### Biaxial strain in the (001) plane needed to reach a target mean nearest-neighbour distance in Fe2NiPt5 (I4/mmm)

The task is to find the biaxial strain in the (001) plane at which Fe2NiPt5 (I4/mmm) has a mean nearest-neighbour distance of 2.647 Å, to within 0.004 Å. The calculations use MACE-MPA-0 in MACE. Calculations are available only at the following settings: -3.6, -2.4, -1.2 and 0 %.

A first calculation at 0 % yields 2.728 Å. Because stretching a crystal usually moves its atoms apart, a result that is too high tells us which side to search on. The next run uses −1.2 % and gives 2.713 Å. The last step went the right way but not far enough, so the next run goes further, to −2.4 %. It gives 2.680 Å. Drawing a straight line through the last two points gives about −3.6 % for the target. The nearest setting we can use is −3.6 %. It gives 2.647 Å. This meets the target within the tolerance, and the search stops after four runs.